The ionisation energy of PtS2 (CdI2 type) should come to 5.515 eV, within 0.040 eV. The question is which number of layers achieves this, and PBE+D3(BJ) calculations in VASP settle it. Runs were possible at a fixed set of values, namely 1, 2, 3 and 4 layers.

The search begins at 3 layers, which gives 5.397 eV.

Too low, then. One point alone does not reveal the direction, so the next run is at 4 layers. It returns 5.299 eV.

The last step went the wrong way. So the next run is at 2 layers, on the other side. It gives 5.508 eV.

This meets the target closely enough, and the search ends.